**Selecting from crystals that contain nitrogen a crystal with a wanted maximum zone-centre phonon frequency without LO shift**

Task: search 9 crystals that contain nitrogen for a maximum zone-centre phonon frequency without LO shift of 632.66 cm⁻¹ within 20.00 cm⁻¹, running PBEsol in VASP for one candidate at a time. For each candidate, the mean atomic mass is given:

```
candidate          mean atomic mass (u)
Cs4BrN (P-43m)                      104
RuWN (P4/nmm)                       100
Y4AlN5 (I4/mmm)                      45
ScAlB2N4 (P3m1)                      19
Sc2AlN3 (P-3m1)                      26
Si5PbN8 (F-43m)                      33
Ge2N2O (Cmc2_1)                      38
NbGaN2 (P3m1)                        48
AlMo4SiN2 (P-6m2)                    58
```

Use the trend found earlier for crystals that contain nitrogen: a higher mean atomic mass mostly means a lower maximum zone-centre phonon frequency without LO shift. First, Sc2AlN3. Its maximum zone-centre phonon frequency without LO shift comes out as 698.02 cm⁻¹. This is too high, so a crystal with a higher mean atomic mass comes next: Ge2N2O, with a mean atomic mass of 38 u. It gives 881.83 cm⁻¹. Against the rule of thumb, Ge2N2O lands further from the target. Clearly mean atomic mass alone does not decide, and we continue. To bring the value down, we choose a higher mean atomic mass. AlMo4SiN2 has 58 u and gives 613.57 cm⁻¹. This is the one looked for. It agrees with 632.66 cm⁻¹ within the tolerance.